For BeTe (zinc blende), the band gap should reach 2.65 eV, within 0.03 eV. The share of Be replaced by Mg needed is found with HSE06@PBE in GPAW 26.7.0. The crystal structures come from an earlier relaxation with r2SCAN. Calculations are available only at 0, 25, 75 and 100 %.

A first run at 75 % yields 3.18 eV. The value is too high. With one run the direction is unknown, so a second is made at 0 %, giving 2.64 eV. The search therefore ends, since the result is within the tolerance.